Finding the right pressure for a chosen lattice parameter c in HfSiC2 (P6_3mc)

At which pressure does the lattice parameter c of HfSiC2 (P6_3mc) reach 10.7018 Å, within 0.0090 Å? Calculations with PET-OMAD-S in UPET 0.3.1 can answer this. Runs were possible at a fixed set of settings only. These were 0, 2.5, 5, 7.5 and 10 GPa.

A first calculation at 0 GPa gives 10.8439 Å. It is known that pressure usually shortens the lattice parameters. With the value too high, the search turns to 2.5 GPa. The result there is 10.7930 Å. A straight line through the last two runs hits the target at about 7.0 GPa. The nearest available setting is 7.5 GPa. It gives 10.7026 Å. That is within the tolerance, and the search ends.

For reference, the table shows each run from the search above, in the order they were made.

| pressure (GPa) | c (Å) |
|---|---|
| 0 | 10.8439 |
| 2.5 | 10.7930 |
| 7.5 | 10.7026 |